The volume per atom of Sr2TiRuO6 (I4/m) as a function of strain along [100] under uniaxial stress

Using MACE-MPA-0 in MACE, we looked for the strain along [100] under uniaxial stress at which the volume per atom of Sr2TiRuO6 (I4/m) comes to 12.438 Å³, allowing a deviation of 0.010 Å³. Calculations are available only at -4.5, -3, -1.5 and 0 %, so the answer is limited to these settings.

The first run, at 0 %, gives 12.468 Å³. It is known that stretching a crystal usually gives it more volume. As the value so far is too high, the search turned to -1.5 %, where the result was 12.396 Å³. No setting meets the tolerance. The target of 12.438 Å³ lies between the results at the neighbouring settings -1.5 % and 0 %, but neither is close enough. The nearest is 0 %, with 12.468 Å³, and a straight line between the two results reaches the target at about -0.6 %.